**Finding a crystal with a chosen band gap among crystals that contain scandium**

One at a time, candidates from 11 crystals that contain scandium are calculated with PBEsol in VASP, until one shows a band gap of 1.07 eV within 0.07 eV. The table below lists the volume per atom of every candidate, taken from earlier calculations.

| candidate | structure | volume per atom (Å³) |
|---|---|---|
| ScPb2BiS6 | Fm-3m | 25.0 |
| Sc3GaN4 | Pm | 12.7 |
| Sc2Nb2Al3 | P6/mmm | 17.8 |
| ScNbSn2O6 | P4/mmm | 13.1 |
| ScAgO2 | P6_3/mmc | 13.6 |
| YScAl2O6 | P4/mmm | 9.7 |
| CaScBiTe2Se2 | P2/m | 29.2 |
| Sc6Al3Ga2InN12 | P-1 | 10.3 |
| Sc3GeSn | Pm-3m | 24.4 |
| BaScIr6Si4 | P6/mmm | 16.4 |
| Sc4TeSeO4 | Cmmm | 15.2 |

The choice is guided by a trend seen in earlier results for crystals that contain scandium: those with a larger volume per atom mostly show a smaller band gap.

The calculation for Sc3GeSn, the first candidate, gives 0.00 eV. Too low, so Sc4TeSeO4 is tried next, with a smaller volume per atom of 15.2 Å³. Its result is 0.62 eV. Since the value is too low, the search turns to a smaller volume per atom, choosing Sc3GaN4 (12.7 Å³). It gives 1.02 eV. That matches the target of 1.07 eV, and the search stops with this crystal.